**Determination of the biaxial strain in the (001) plane that yields a prescribed in-plane stress in ZnCdO2 (Cm)**

The biaxial strain in the (001) plane at which the in-plane stress of ZnCdO2 (Cm) reaches -0.8 GPa, within 0.2 GPa, is sought here by calculations with CHGNet 0.3.0 in the chgnet package. The settings considered here are restricted to -1.5, -0.75, +0.75 and +1.5 %.

The search is begun at -1.5 %, where -1.6 GPa is found. It is known that more stretching needs more tensile stress. With the current value too low, the calculation was therefore repeated at -0.75 %, which yielded -0.8 GPa. The target is thus reached within the tolerance, and the search was completed after two runs.